Finding the pressure that gives BaHgF4 (R-3m) a chosen minimum direct gap

Using GPAW with PBEsol, we search for the pressure at which BaHgF4 (R-3m) reaches a minimum direct gap of 2.61 eV, within 0.01 eV. Calculations are available only at the following settings: 0, 2, 4 and 8 GPa.

At 0 GPa, the first calculation gives 2.54 eV. Since the first run already sat at one end of the range of settings and its value was too low, the remaining candidates all lie on one side of it. Of these, 2 GPa comes next, and it gives 2.58 eV.

If we draw a straight line through the last two results, it meets the target near 3.5 GPa. We run at 4 GPa, the closest setting available, and obtain 2.61 eV. The result lies within the tolerance, so no further runs are needed.